We now ask which of 16 crystals that contain oxygen has a transverse speed of sound of 1.97 km/s, within 0.09 km/s, calculating the transverse speed of sound for one candidate at a time with SevenNet-l3i5+D3(BJ) in SevenNet 0.13.0.

Before starting, we list the volume per atom of each candidate, which is known from earlier calculations.

| candidate | structure | volume per atom (Å³) |
|---|---|---|
| Y4HfTi3O14 | R-3m | 12.1 |
| Sc2AlInO6 | P-6m2 | 11.8 |
| MgCdSn2O6 | R3 | 12.3 |
| BaSrSn2O4 | P2_1 | 18.7 |
| MgScGaO4 | R3m | 11.4 |
| Lu3YO6 | Pm | 12.7 |
| ScAlO3 | R32 | 10.1 |
| Na2NbBiO6 | R3 | 12.7 |
| Zn2AlIn3O8 | R-3m | 12.2 |
| SrO | rock salt | 17.2 |
| ScZnTlO4 | R3m | 13.4 |
| ScAl2InO6 | R3 | 10.1 |
| MgZnCdO3 | P2_1/m | 10.8 |
| Mg3ZnSi2Sn2O12 | P1 | 11.3 |
| Na2InH4BrO4 | P4/nmm | 13.5 |
| Ba2TiPbO6 | Fm-3m | 14.5 |

Our choice is guided by earlier results for crystals that contain oxygen, in which a larger volume per atom mostly went along with a lower transverse speed of sound. The search opens with MgScGaO4, whose calculated transverse speed of sound is 3.85 km/s. This is too high, so a crystal with a larger volume per atom is chosen next: SrO, with a volume per atom of 17.2 Å³. It gives 3.39 km/s. As the last result is too high, we pick BaSrSn2O4, whose volume per atom of 18.7 Å³ is larger, and find 1.91 km/s. Since this is within the tolerance of the target, this crystal is the one we were looking for.